The question was at which pressure the density of CdSnSbI (Pmmn) would be 7.008 g/cm³, with a tolerance of 0.020 g/cm³. It was answered by runs with PBE+D3(BJ) in the unnamed plane-wave code. At no setting other than 0, 0.5, 1, 1.5 and 2 GPa was a run possible.

Starting at 0.5 GPa, the calculation returned 6.735 g/cm³.
The value so far was too low. Since pressure raises the density, the next run used 1.5 GPa, which gave 6.918 g/cm³.
From the last two runs, a linear estimate placed the target at roughly 1.99 GPa. The nearest setting available was 2 GPa, which gave 7.000 g/cm³.
This met the tolerance, and the search stopped after three runs.